# Determination of the biaxial strain in the (11-20) plane required for a given mean nearest-neighbour distance of Mg2Cd2HgSe5 (P3m1)

This section determines, by calculation with PBE in VASP, the biaxial strain in the (11-20) plane that gives Mg2Cd2HgSe5 (P3m1) a mean nearest-neighbour distance of 2.628 Å to within 0.002 Å. At settings other than -1.5, 0, +1.5 and +3 %, no runs could be done.

The first run, at +3 %, gives 2.671 Å. It is known that stretching a crystal usually moves its atoms apart. With the current value too high, the search therefore moves to 0 %, where the result is 2.643 Å.

Drawing a straight line through the two most recent results gives an estimate of about -1.6 %. At the nearest available setting, -1.5 %, the value is 2.627 Å. This lies within the tolerance, and the search ends after three runs.